At which pressure does the lattice parameter a of Mg2Co3Cu3C2 (P-4m2) reach 3.8282 Å, within 0.0020 Å? Calculations with r2SCAN in VASP should answer this. Keep in mind that runs are restricted to 0, 2.5, 5 and 7.5 GPa.

At 2.5 GPa, the result is 3.8118 Å. The value so far is too low. Since pressure usually shortens the lattice parameters, the next setting to try is 0 GPa. It gives 3.8295 Å.

Close enough to the target of 3.8282 Å. The search ends after two runs. For exactly 3.8282 Å, interpolation between the runs gives roughly 0.18 GPa.